Tuning the band gap of S (P3_221) by pressure

Question: at which pressure does the band gap of S (P3_221) reach 1.60 eV, within 0.05 eV? Calculations with SCAN in GPAW are used to answer it. Before these calculations, all structures were relaxed using PBE+D3(BJ). Runs are available only at 0, 1.5, 3 and 4.5 GPa.

First, at 1.5 GPa: 1.74 eV. That is too high, and one run does not show which way to go. A second run at 4.5 GPa gives 1.29 eV.

Drawing a straight line through the last two results puts the target near 2.4 GPa. At 3 GPa, the nearest setting available, the result is 1.50 eV. Since the results for 1.5 GPa and 3 GPa enclose the target of 1.60 eV and both lie outside the tolerance, no available setting works. Of the two, 3 GPa is closer, giving 1.50 eV. A straight line between them meets the target near 2.4 GPa.